At what pressure does the band gap of PbTiO3 (P4mm) come to 1.857 eV, within 0.010 eV? This is settled by calculations with VASP 6.6.1 using r2SCAN. Calculations are available only at 0, 4, 8 and 16 GPa, so the answer has to be drawn from these settings.

The opening run is made at 0 GPa and returns 2.122 eV. A value that is too high at the very end of the range leaves only the settings on one side to be tried, and the search accordingly moved to 8 GPa, where the result was 1.939 eV. Since the change so far is in the right sense but too small, the calculation is repeated further along at 16 GPa and yields 1.862 eV. As this result falls within the tolerance around the target of 1.857 eV, the search stopped at this point.

The runs described above are collected in the following table in the order in which they were carried out.

| pressure (GPa) | band gap (eV) |
|---|---|
| 0 | 2.122 |
| 8 | 1.939 |
| 16 | 1.862 |